For ScTeCl (single layer), the question is at which biaxial strain in its plane the minimum direct gap reaches 1.50 eV, within 0.01 eV. Calculations with PBEsol in FLEUR answer it one run at a time. The calculations can only be carried out at a fixed set of settings, namely 0, +1, +2 and +3 %.

At 0 %, the starting point, the result is 1.41 eV. The first run already used a setting at one end of the available range, and its result came out too low. That leaves only settings on one side to try, so the next run uses +1 %. It gives 1.46 eV. A linear estimate from the last two runs puts the target near +1.8 %. The nearest setting we can use is +2 %, and it yields 1.50 eV. The target of 1.50 eV has now been reached closely enough, and the search finishes after three runs.